## Searching films with (11-20) faces for a crystal with a given ionisation energy

One candidate at a time, PBEsol calculations in VASP 6.6.1 give the ionisation energy of 16 films with (11-20) faces, until one reaches 5.4 eV within 0.1 eV. The crystal structures were relaxed beforehand with a different method, r2SCAN.

Values of the band gap, known from earlier calculations, are available for every candidate:

| candidate | crystal structure | film | band gap (eV) |
|---|---|---|---|
| AlBPN(11-20) | P3m1 | 9.5 Å | 1.6 |
| ScInN2(11-20) | P3m1 | 5.3 Å | 0.9 |
| SrGaSiH(11-20) | P3m1 | 8.4 Å | 0.5 |
| AlGa2In2Sb5(11-20) | R3m | 9.0 Å | 0.7 |
| B2PN(11-20) | R3m | 5.8 Å | 1.1 |
| Ga2SbAs(11-20) | P3m1 | 10.6 Å | 0.8 |
| MgO(11-20) | wurtzite | 5.0 Å | 2.8 |
| CsGeCl3(11-20) | R3m | 7.7 Å | 3.1 |
| Ge2SnTe2Se(11-20) | P3m1 | 6.3 Å | 0.7 |
| InGaZnO4(11-20) | R3m | 8.2 Å | 1.4 |
| Cd3Hg2Se2S3(11-20) | R3m | 8.6 Å | 1.1 |
| MgS2(11-20) | R-3m | 21.9 Å | 1.0 |
| Rb2PtC2(11-20) | P-3m1 | 8.2 Å | 0.5 |
| PbSbAsO6(11-20) | P312 | 7.8 Å | 2.6 |
| LiTaO3(11-20) | R3c | 7.8 Å | 3.1 |
| BaCd2P2(11-20) | P-3m1 | 8.9 Å | 0.7 |

In films with (11-20) faces, the ionisation energy is mostly higher when the band gap is larger, as earlier results show. The search uses this trend to pick candidates.

The first candidate is Ge2SnTe2Se(11-20), with an ionisation energy of 5.0 eV.

The result is too low, so the next candidate has a larger band gap: MgS2(11-20), with 1.0 eV. It gives 5.1 eV.

Drawing a straight line through the last two results places the target near a band gap of 1.9 eV. Next is AlBPN(11-20) (1.6 eV), which gives 5.1 eV.

The result lies below the target. Next is MgO(11-20), whose band gap of 2.8 eV is larger, and the calculation gives 5.4 eV.

That is within the tolerance, which ends the search with this crystal.